### Searching films with (110) faces for a given ionisation energy

Take 11 films with (110) faces. We're looking for an ionisation energy of 4.82 eV, to within 0.10 eV. We compute one candidate at a time, with HSE06 in VASP. One thing to know: the crystal structures came from an earlier relaxation with PBE. We already know the band gap of each candidate from earlier calculations. Here they are.

```
candidate       crystal structure                    film  band gap (eV)
AlP(110)              zinc blende                   9.7 Å            1.7
AlAs(110)             zinc blende                  12.2 Å            1.7
MgSnPb4S6(110)               P2/m                   7.2 Å            2.0
AlSb(110)             zinc blende                  19.8 Å            1.3
MgCO3(110)                   Pnma                   9.4 Å            5.9
BaTe(110)               rock salt                  12.5 Å            1.9
ZnSnSb2(110)                I-42d                   9.0 Å            0.6
HgSe(110)             zinc blende                   6.7 Å            1.4
BaS(110)                rock salt                   9.1 Å            3.1
RbKAu2(110)               Heusler                  14.5 Å            0.7
K2SiF6(110)                     –  12 Å, F at the surface            8.7
```

Earlier results for films with (110) faces show a pattern. Those with a larger band gap mostly have a higher ionisation energy. We use that to pick the next candidate.

Let's begin with AlP(110). We get 6.22 eV.

Above target. Next is ZnSnSb2(110), whose band gap is smaller, at 0.6 eV. We get 4.88 eV.

That is within the tolerance of the target. So we have found it, after two runs.